Among 13 crystals that contain copper, one with a mean nearest-neighbour distance of 2.4468 Å, within 0.0300 Å, was searched for by calculating candidates one by one with MACE-MPA-0 in MACE 0.3.16.

Known values of the mean atomic mass for all candidates are given in the following table.

```
candidate   structure  mean atomic mass (u)
YZn2Cu        Heusler                  70.8
BaCu2PbO4        Amm2                  67.0
Cu2AgSn         F-43m                  88.4
MgCu4O5          R-3m                  35.8
Cu3N        ReO3 type                  51.2
Mg2CdCu3O6         Cm                  37.3
Al2CoCuRu2       Cmmm                  63.1
CuS               R3m                  47.8
Ce4Cu2AuPd       Pmmm                 123.9
TiZnCu2S4      Pmn2_1                  46.1
Al4Cu3           C2/m                  42.7
TiTaCo8Cu2        R3m                  68.9
VCr4CuS8        F-43m                  41.4
```

In earlier results for crystals that contain copper, those with a higher mean atomic mass were mostly found to have a larger mean nearest-neighbour distance, and the candidates were selected accordingly.

1. For BaCu2PbO4, the first candidate, the calculated mean nearest-neighbour distance is 2.0664 Å.
2. The result falls short of the target. Moving to a higher mean atomic mass, we calculated Cu2AgSn (88.4 u) and obtained 2.7698 Å.
3. Following the linear estimate of about 78.6 u for the mean atomic mass, the next candidate was YZn2Cu (70.8 u), which yields 2.8415 Å.
4. The result for YZn2Cu moved away from the target, contrary to the rule of thumb, so the mean atomic mass is evidently not the only factor. The search continues. Next, TiTaCo8Cu2 was chosen for its lower mean atomic mass of 68.9 u, since the previous value was too high. It yields 2.4634 Å.

TiTaCo8Cu2 meets the target with 2.4634 Å, after four runs.